Here's a search for the pressure at which Sn3As4 (P-43m) has a mean nearest-neighbour distance of 2.622 Å (tolerance 0.001 Å). All runs are MS2, done in VASP 6.6.1. Only 0, 1, 2 and 3 GPa are available as settings for the runs, so intermediate values can't be checked directly.

The first run, at 0 GPa, gives 2.643 Å. The value so far is too high. Since pressure usually brings the atoms closer together, the next setting to try is 2 GPa, which gave 2.622 Å. That sits within the tolerance of the target, so no further runs are needed. Total: two runs.